This part of the work searches over biaxial strain in the (001) plane for LaYTaNbO8 (P2) until its density matches 6.75 g/cm³ to within 0.01 g/cm³, using PBEsol calculations in VASP. The available settings are -0.75, 0, +0.75 and +1.5 %, and nothing in between can be run.

First up is the run at +1.5 %, which gives 6.68 g/cm³.

So far the result is too low. Since stretching a crystal usually lowers its density, we moved to +0.75 % next, and that gave 6.74 g/cm³. That is within the tolerance, so the search ends here after two runs.